Aim: find which of 13 crystals of space group Pmma has a volume per atom of 12.0 Å³, within 1.0 Å³. The volume per atom is calculated with PBE in the unnamed code, one candidate at a time. Known mean atomic mass of the candidates:

| candidate | mean atomic mass (u) |
|---|---|
| NiSi | 43.39 |
| Bi | 208.98 |
| BeH2 | 3.68 |
| B | 10.81 |
| Ti3Al | 42.65 |
| KHf | 108.79 |
| ScRe | 115.58 |
| GaAs | 72.32 |
| CoSi | 43.51 |
| Sb | 121.76 |
| KBr | 59.50 |
| NiGe | 65.66 |
| OsBr | 135.07 |

Earlier data on crystals of space group Pmma: mean atomic mass and volume per atom mostly rise together. So a higher mean atomic mass points to a larger volume per atom. This guides the selection.

Run 1 is for GaAs. It gives 20.2 Å³. This is too high. The next choice is NiSi, whose mean atomic mass is lower, at 43.39 u. It gives 11.5 Å³. The result is within the tolerance. This crystal is the answer. The search took two runs.